To find which of 9 crystals of four elements comes within 0.10 eV of a minimum direct gap of 7.09 eV, I ran GLLB-SC in GPAW 26.7.0 for one candidate at a time. The crystal structures had been relaxed with PBE before these calculations. The table gives the known mean atomic mass of each candidate.

```
candidate    structure  mean atomic mass (u)
Zn2Pb4Te5Se         Pm                 139.7
ZnCdHgTe3         Imm2                 126.9
Pb8Te3Se4S        P3m1                 149.3
CsRbPtCl6        F-43m                  69.6
Zr2SiGeO8          I-4                  34.3
ZnCdPt2F12         P-1                  49.7
AlGaIn2O6           R3                  42.2
Mg2CdHgTe4          Cm                 109.0
Cu2ZnSnS4          I-4                  54.9
```

The choice of candidates rests on earlier results for crystals of four elements: those with a higher mean atomic mass mostly have a smaller minimum direct gap.

1. AlGaIn2O6 comes first. The calculation gives 4.04 eV.
2. Since the value is too low, the next choice is Zr2SiGeO8, whose mean atomic mass is lower at 34.3 u. The result is 7.07 eV.

This is the crystal in question. The search is finished after two runs.